Tuning the volume per atom of NaZnO4 (P2/m) by strain along [010] under uniaxial stress

Using SIESTA 5.4.2 with LDA, we change the strain along [010] under uniaxial stress for NaZnO4 (P2/m) until its volume per atom lies within 0.01 Å³ of 10.21 Å³. No setting other than -0.75, 0, +0.75 and +1.5 % can be run.

At 0 %, the first result is 10.16 Å³.

The current result is too low. Because stretching a crystal usually gives it more volume, the step goes to +0.75 %. It gives 10.19 Å³.

A straight line through the last two results points to roughly +1.25 %. We take +1.5 %, the nearest setting available, and get 10.21 Å³.

The result is close enough to 10.21 Å³, and the search ends here.